This search covers 13 lead-doped crystals. We seek a change in volume per atom of 4.0 % within 0.2 %. Each candidate is calculated in turn with r2SCAN+rVV10 in the unnamed code. For each candidate, the distance to the site's neighbours is known from earlier calculations. The values are as follows.

```
candidate  crystal structure                                                                defect  mean distance to neighbours (Å)
Al7Cu                   P2/m                                            Pb-doped, cell of 32 atoms                             2.95
GeO2                P4_2/mnm                                            Pb-doped, cell of 24 atoms                             2.08
GaCuSiO4                  Cc                                            Pb-doped, cell of 42 atoms                             2.36
NbInO4                  P2/c                                            Pb-doped, cell of 24 atoms                             2.29
Sb2Te2Se                R-3m                                            Pb-doped, cell of 35 atoms                             3.11
In2Si2O7               Fd-3m                                            Pb-doped, cell of 44 atoms                             2.20
Sr2NbAlO6              Fm-3m                                            Pb-doped, cell of 40 atoms                             2.17
Cu3AsS4               Pmn2_1                                            Pb-doped, cell of 32 atoms                             2.80
SbI3                     R-3  Pb-doped, −0.5% biaxial strain in the (0001) plane, cell of 32 atoms                             3.16
Al3In                   R-3m   Pb-doped, −1.5% biaxial strain in the (111) plane, cell of 36 atoms                             3.01
AlBN2                 Pmc2_1                                            Pb-doped, cell of 32 atoms                             2.17
KSbO3                    R-3                                            Pb-doped, cell of 40 atoms                             2.71
AlIn3P4                P-42m   Pb-doped, −2.4% biaxial strain in the (001) plane, cell of 32 atoms                             2.68
```

The choice follows a trend from earlier results for lead-doped crystals: where the distance to the site's neighbours is larger, the change in volume per atom is mostly smaller.

For Pb-doped Al3In, the first candidate, the change in volume per atom is 0.5 %. Since the value is too low, we try Pb-doped GaCuSiO4. Its distance to the site's neighbours of 2.36 Å is smaller. The result is 3.9 %. The result for Pb-doped GaCuSiO4 is 3.9 %, within the tolerance. The search needed two runs.